## Search over biaxial strain in the (001) plane for a chosen in-plane stress of BaCu2S2 (I4/mmm)

The in-plane stress of BaCu2S2 (I4/mmm) was to be brought to 2.1 GPa, within 0.3 GPa, by choosing the biaxial strain in the (001) plane. Each run used PBE in VASP. Runs were possible only at -3, -1.5, +1.5 and +3 %.

The search started at −1.5 %, which gave −1.9 GPa.

The value so far was too low. Since more stretching needs more tensile stress, the next run used +3 %, which gave 3.0 GPa.

From a straight line through the last two points, the target lay at about +2.2 %. A run at the nearest available setting, +1.5 %, returned 1.6 GPa.

Between +1.5 % and +3 %, adjacent among the available settings, the result passed through 2.1 GPa. Neither run was within the tolerance, however. The best was +1.5 % (1.6 GPa). Linear interpolation placed the target at roughly +2.0 %.